Volume per atom of Si5GeN8 (R-3m) as a function of biaxial strain in the (0001) plane

Task: find the biaxial strain in the (0001) plane at which Si5GeN8 (R-3m) has a volume per atom of 8.43 Å³, give or take 0.02 Å³. Each run uses PET-OMat-S+D3(BJ) in UPET. Runs are only possible at -1.5, -0.75, 0, +0.75 and +1.5 %.

Run one, at 0 %, returns 8.54 Å³. The current value is too high. It is known that stretching a crystal usually gives it more volume. This points towards -0.75 %, which gives 8.43 Å³. The target is met, so the search finishes.